We want the pressure that brings the lattice parameter a of Li (bcc) to 3.4177 Å, give or take 0.0070 Å. Calculations with r2SCAN, run in the unnamed code, are used to find it. The set-up allows 0, 0.5, 1 and 2 GPa only, so any answer has to come from one of these.

We begin at 0 GPa, which gives 3.4763 Å. Current result too high. Physically, pressure usually shortens the lattice parameters. That points towards 1 GPa, which returns 3.3979 Å. The target lies between the results at 0 GPa and 1 GPa, so the next run is at 0.5 GPa, between the two. It gives 3.4347 Å. Closing this one unmatched. 0.5 GPa is the closest result (3.4347 Å), but like its neighbour it sits outside the tolerance. Since 3.4177 Å lies between the results for 0.5 GPa and 1 GPa, a straight-line estimate puts it at about 0.73 GPa.